The aim was to find the biaxial strain in the (110) plane at which TiSnPb2O6 (P4mm) attained a density of 7.88 g/cm³ within 0.02 g/cm³. Calculations were performed with MACE-MPA-0 in MACE 0.3.16. Only the settings 0, +1.2, +2.4 and +3.6 % were available for the calculations.

We started at 0 % and obtained 8.28 g/cm³. The result was too high, so the next setting was taken on the side indicated by the relation that stretching a crystal usually lowers its density. +2.4 % was then calculated, giving 8.02 g/cm³. A straight line through the last two runs reached the target at about +3.7 %. The nearest available setting, +3.6 %, gave 7.88 g/cm³. The result was accordingly accepted as matching the target of 7.88 g/cm³, and the search was stopped.